Among 13 crystals of space group R3, a crystal with a maximum zone-centre phonon frequency without LO shift of 725.12 cm⁻¹, within 9.00 cm⁻¹, is sought. Candidates are calculated one after the other with SevenNet-l3i5+D3(BJ) in SevenNet 0.13.0.

For each candidate, the volume per atom has been determined in earlier calculations. These values are collected in the table below.

```
candidate   volume per atom (Å³)
Na2NbBiO6                 12.684
Ga3SbO6                   11.028
MgZn5O6                   12.112
LaScFeBiO6                12.890
MgTi2NiO6                 10.248
La5AlO9                   15.672
LuAlGa2S6                 19.032
TiZn2SnO6                 10.945
YAl3O6                     9.692
Sc3InO6                   12.069
TiZn2GeO6                 10.051
Al2GaInO6                  9.822
ScAl3O6                    9.277
```

The selection is guided by a trend seen in earlier results for crystals of space group R3: where the volume per atom is larger, the maximum zone-centre phonon frequency without LO shift is mostly lower.

A first calculation was made for Ga3SbO6, giving 657.77 cm⁻¹. To bring the result up, a candidate with a smaller volume per atom is needed. The next calculation is for ScAl3O6, with a volume per atom of 9.277 Å³, and gives 719.04 cm⁻¹. Since this crystal meets the target, it is taken as the result of the search, which required two runs.